Objective: a volume per atom of 12.976 Å³ ± 0.020 Å³ for ScGaN2 (P3m1), reached by adjusting the biaxial strain in the (0001) plane. Method: r2SCAN, run in VASP 6.6.1. Calculations are restricted to the settings -2, -1, 0, +1 and +2 %.

Starting at +1 %, the result is 13.072 Å³. Status: the value is too high. It is known that stretching a crystal usually gives it more volume. Setting −1 % lies on the side this indicates, and its result is 12.859 Å³. Fitting a straight line to the last two results puts the target near +0.1 %. A run at 0 %, the nearest available setting, yields 12.970 Å³. This is within tolerance of the target, and the search ends.

The following table records each of the runs above in the sequence in which they were made.

\begin{tabular}{lr}
\hline
strain (\%) & volume per atom (Å³) \\
\hline
1 & 13.072 \\
-1 & 12.859 \\
0 & 12.970 \\
\hline
\end{tabular}